The target is a strain normal to the plane of -1.0 % for La2ScInO6 (P2_1/c), with a tolerance of 0.2 %. The setting varied is biaxial strain in the (001) plane. Each run is a PBEsol calculation in the unnamed plane-wave code. No setting other than -2.4, -1.2, +1.2 and +2.4 % is open for a run.

At -2.4 %, the first result is 2.6 %. A value that is too high calls for a change of setting. It is known that a crystal that is stretched in a plane usually gets thinner across it. This points to +1.2 %. With +1.2 %, the value is -1.1 %.

That is within the allowed distance from -1.0 %. The search is complete. Interpolation between the runs puts an exact value of -1.0 % at about +1.10 %.